### Finding the biaxial strain in the (110) plane at which GeC (zinc blende) reaches a target density

The question here is at which biaxial strain in the (110) plane the density of GeC (zinc blende) reaches 5.922 g/cm³, within 0.010 g/cm³. Calculations with WC in SIESTA 5.4.2 are used to answer it. Only the settings -2.25, -1.5, -0.75 and 0 % were available for the runs.

A first run is made at -2.25 % and gives 6.000 g/cm³. It is known that stretching a crystal usually lowers its density. With the present value too high, the next run therefore uses -0.75 %, which yields 5.853 g/cm³.

From a straight line through the last two points, about -1.45 % should reach the target. Running at the nearest setting, -1.5 %, gives 5.927 g/cm³. With this value inside the tolerance, the search is complete after three runs.